This part of the work searches over biaxial strain in the (0001) plane for BiTeCl (P6_3mc) until its density matches 6.161 g/cm³ to within 0.004 g/cm³, using PET-OMat-S+D3(BJ) calculations in UPET 0.3.1. The available settings are 0, +1.5, +3 and +4.5 %, and nothing in between can be run.

The first run, at 0 %, gives 6.295 g/cm³. Our current value is too high, and stretching a crystal usually lowers its density. That tells us which side to search, so the next setting was +1.5 %, giving 6.213 g/cm³. From the last two points, a straight line hits the target at roughly +2.5 %. The closest setting on offer is +3 %, with a result of 6.170 g/cm³. We are heading the right way and need to go further, so the next run is at +4.5 %. It comes out at 6.161 g/cm³. That is within the tolerance, so the search ends here after four runs.